Calculations with PBEsol in VASP are used to answer one question: at which share of Ge replaced by Sn does Si11Ge3C2 (Cm) reach a formation energy of 0.2753 eV/atom, within 0.0060 eV/atom? Only a fixed set of settings can be run: 0, 33.3, 66.7 and 100 %.

The first run, at 100 %, gives 0.3297 eV/atom. The first setting tried was the outermost one available. The value it produced was too high. Only one direction is left open. The next run uses 33.3 % and returns 0.2716 eV/atom. The result lies within the tolerance, so no further runs are needed.